A crystal with the target mean nearest-neighbour distance among crystals that contain nickel

I looked for a crystal among 13 crystals that contain nickel with a mean nearest-neighbour distance of 2.502 Å, within 0.010 Å, calculating the mean nearest-neighbour distance for one candidate at a time with TM in VASP.

I used the already known mean atomic masses of the candidates, collected in the following table.

```
candidate      structure  mean atomic mass (u)
MnAlNi2          Heusler                 49.83
InNiSb      half-Heusler                 98.42
In3NiPd             P3m1                101.91
NiCuAu2Sn2          Immm                125.60
Nb2NiPt             Pmm2                109.90
Al5Ni             I4/mcm                 32.27
SrNi2O6            P-31m                 33.44
NbNi                Pmma                 75.80
NiCuAg2Sn2          Immm                 95.90
Ni3Pt         Cu3Au type                 92.79
NiPd2Sn           P4/mmm                 97.56
Fe2NiSn            F-43m                 72.27
CaNi2Ge2          I4/mmm                 60.54
```

Earlier results for crystals that contain nickel show that those with a higher mean atomic mass mostly have a larger mean nearest-neighbour distance. I used this to guide the choice of the next candidate. For the first candidate, NbNi, the calculation gives 2.613 Å. Since the result exceeds the target, the next candidate has a lower mean atomic mass. I took CaNi2Ge2 (60.54 u) and obtained 2.496 Å. This crystal is therefore the one I was looking for.